Among 11 crystals that contain lanthanum, the aim is a Young's modulus of 79.47 GPa within 5.00 GPa. Candidates are calculated one after another with r2SCAN in the unnamed plane-wave code.

For each candidate, earlier calculations provide the formation energy:

<table>
<tr><th>candidate</th><th>formation energy (eV/atom)</th></tr>
<tr><td>La2ScAlO6 (R-3)</td><td>−3.711</td></tr>
<tr><td>CaLa2MnO6 (R-3)</td><td>−3.181</td></tr>
<tr><td>La2YScO6 (P2_1/c)</td><td>−3.793</td></tr>
<tr><td>LaLuAl2O6 (P-3m1)</td><td>−3.395</td></tr>
<tr><td>LaInCu2O4 (C2/m)</td><td>−1.850</td></tr>
<tr><td>LaGa2Ag3O6 (C2/m)</td><td>−1.648</td></tr>
<tr><td>Ca3La3Pb2 (R-3m)</td><td>−0.468</td></tr>
<tr><td>LaTe (rock salt)</td><td>−1.839</td></tr>
<tr><td>LaGa3 (Cu3Au type)</td><td>−0.467</td></tr>
<tr><td>La4Pt4BiSb3 (P-43m)</td><td>−1.264</td></tr>
<tr><td>La2Si3N4O3 (P-42_1m)</td><td>−2.324</td></tr>
</table>

For crystals that contain lanthanum, earlier results point to a trend: a higher formation energy mostly comes with a lower Young's modulus. The choice of candidates follows it.

For LaLuAl2O6, the first candidate, the result is 179.47 GPa.

Too high. Moving to a higher formation energy, the next choice is La4Pt4BiSb3 (−1.264 eV/atom), which yields 80.28 GPa.

This is the crystal that was looked for, and the search ends here.